Using VASP with PBEsol, we search for the pressure at which the Poisson's ratio of MoB2 (P6/mmm) equals 0.286 within 0.001. The runs are restricted to 0, 5, 10, 15 and 20 GPa, and no other settings can be used.

The first calculation is made at 15 GPa and gives 0.284. This is too low. With only one run it is not clear which way to go, so a second run is made at 5 GPa. It gives 0.278. From a straight line through the two most recent points, the target lies near 18.3 GPa. At 20 GPa, the nearest available setting, the result is 0.286. This result is close enough to the target, so no further runs are needed.